Screening crystals of space group Pm that contain molybdenum for a desired formation energy

The aim is to identify which of 10 crystals of space group Pm that contain molybdenum has a formation energy of 0.22 eV/atom, to within 0.05 eV/atom. The formation energy is calculated with r2SCAN in GPAW 26.7.0, one candidate at a time. The table below gives the mean atomic mass of the candidates, known before the search begins.

```
candidate	mean atomic mass (u)
Zr2HfMoSi4	71.15
HfTiMo2N2	74.38
Co4CuIrWMo	96.41
NiPt4Mo2Si5	97.61
Nb2Mo2Se3S3	71.08
Mo2SiGe3	72.98
Co2Cu3IrWMo	97.56
Ag3Ir3W4Mo2	152.29
W2Mo2Si5Ge3	76.49
Ta2WMoCN	111.28
```

In selecting candidates, use is made of the observation, based on earlier results for crystals of space group Pm that contain molybdenum, that a higher mean atomic mass is mostly associated with a higher formation energy.

1. For Nb2Mo2Se3S3, the first crystal considered, the formation energy comes out as -0.93 eV/atom.
2. This value is too low, so a crystal with a higher mean atomic mass is considered next: Ag3Ir3W4Mo2, whose mean atomic mass is 152.29 u. It gives 0.25 eV/atom.

As this value is within the tolerance of the target, the search is concluded, and this crystal is the one sought.